Finding a target volume per atom in crystals of space group P4/mmm

Goal: among 8 crystals of space group P4/mmm, find one whose volume per atom is 13.714 Å³ within 0.100 Å³. Calculations use MACE-MPA-0+D3(BJ) in MACE, one crystal at a time.

Each candidate's mean atomic mass is given here:

```
candidate	mean atomic mass (u)
BaZr2PbO6	62.3
BaCaSn2O6	51.1
Y2InN3	55.8
Li2TaNbO6	38.4
La2ZnPbO6	64.6
Sr2ZrTiO6	41.0
Ca2TiSiO6	25.2
Ba2SnPbO6	69.7
```

We use a trend from earlier results for crystals of space group P4/mmm: where the mean atomic mass is higher, the volume per atom is mostly larger.

1. We calculate La2ZnPbO6 first and get 13.817 Å³.
2. Too high. Next is BaZr2PbO6, whose mean atomic mass is lower, at 62.3 u. The result is 14.926 Å³.
3. Against the rule of thumb, BaZr2PbO6 moves away from the target. The mean atomic mass is not all that matters. Since the result is too high, the next candidate has a lower mean atomic mass: BaCaSn2O6, at 51.1 u, giving 13.783 Å³.

The result meets the target of 13.714 Å³, so this is our crystal.